The question is which of 14 crystals of four elements has a volume per atom of 13.3 Å³, to within 0.5 Å³. To answer it, we calculate the volume per atom candidate by candidate, using SevenNet-0 in SevenNet 0.13.0.

For every candidate, the mean atomic mass is known in advance:

| candidate | mean atomic mass (u) |
|---|---|
| Sc5AlIn2N8 (P2) | 37.09 |
| YSc6InN8 (C2/m) | 36.59 |
| In4CdAs4S (R3m) | 90.34 |
| BaCdPF (P4/nmm) | 74.93 |
| Al2Ga2SiO8 (C2/m) | 26.88 |
| NiRuSiGe (P4mm) | 65.12 |
| Ti2AlAgO6 (P4/mmm) | 32.66 |
| CdSi2SnO6 (C2/c) | 38.33 |
| AlCuPtRh (F-43m) | 97.13 |
| ZrHfSn2O8 (P-1) | 52.93 |
| YPb2BiO6 (P4/mmm) | 80.83 |
| LiZn5O3F5 (R3m) | 34.06 |
| ScNbPb2O6 (Pmm2) | 64.83 |
| Hf2NbCN2 (P-3m1) | 81.65 |

We can use a trend seen in earlier results for crystals of four elements. Those with a higher mean atomic mass mostly have a larger volume per atom, which tells us where to look.

1. Our first candidate, AlCuPtRh, gives 14.0 Å³.
2. Too high. So we look for a lower mean atomic mass and choose In4CdAs4S, at 90.34 u. Its result is 29.0 Å³.
3. In4CdAs4S moved us away from the target, which the rule of thumb did not predict. This shows that the mean atomic mass is only part of the story. We continue the search. To bring the value down, we go to a crystal with a lower mean atomic mass: Al2Ga2SiO8, at 26.88 u. This gives 10.2 Å³.
4. Following a straight line through the two latest results, we want a mean atomic mass near 37.34 u. Sc5AlIn2N8, with 37.09 u, is the closest one left. It gives 11.5 Å³.
5. A straight line through the last two results puts the target at a mean atomic mass of about 51.23 u. Of the crystals left, ZrHfSn2O8 comes nearest, with 52.93 u, and it gives 12.9 Å³.

So this is the crystal we were looking for, and the search stops here after five runs.